Locating the target maximum zone-centre phonon frequency without LO shift in a screen of crystals with the Heusler structure

Which of 8 crystals with the Heusler structure has a maximum zone-centre phonon frequency without LO shift of 147 cm⁻¹, within 9 cm⁻¹? We calculate the maximum zone-centre phonon frequency without LO shift for one candidate at a time, with LDA in GPAW.

Earlier calculations have already provided the volume per atom of every candidate:

```
candidate	volume per atom (Å³)
Al2NiMo	13.01
TiTaNb2	16.74
LiAl2Pd	13.49
HfAu2Sn	18.90
LiIn2Pd	16.63
Ti2MnCr	12.62
NaLi2As	15.53
LiGa2Pd	13.65
```

Earlier results for crystals with the Heusler structure show that those with a larger volume per atom mostly have a lower maximum zone-centre phonon frequency without LO shift. This guides the choice. The first calculation, for LiIn2Pd, gives 320 cm⁻¹. Too high. We move to a larger volume per atom and take HfAu2Sn (18.90 Å³), which gives 114 cm⁻¹. Since the value is too low, we pick TiTaNb2, whose volume per atom is smaller at 16.74 Å³. The result is 215 cm⁻¹. The search has ended without a match. The results so far and the search rule put the wanted volume per atom between 16.74 Å³ and 18.90 Å³, but no untried candidate falls in that range. The closest result came from HfAu2Sn, with 114 cm⁻¹.